Target mean nearest-neighbour distance of Si2AsP (single layer): search over biaxial strain in its plane

For Si2AsP (single layer), the biaxial strain in its plane is to be found at which the mean nearest-neighbour distance equals 2.331 Å to within 0.001 Å. The question is answered by calculations with PBE, using GPAW 26.7.0. No settings other than 0, +1, +2 and +4 % were considered in the calculations.

The value obtained in the first run, at 0 %, is 2.317 Å.

The next run used +2 %, which gave 2.331 Å. This setting was chosen on the side indicated by physics, since stretching a crystal usually moves its atoms apart and the preceding value was too low.

The deviation from the target is within the tolerance. The search was therefore closed.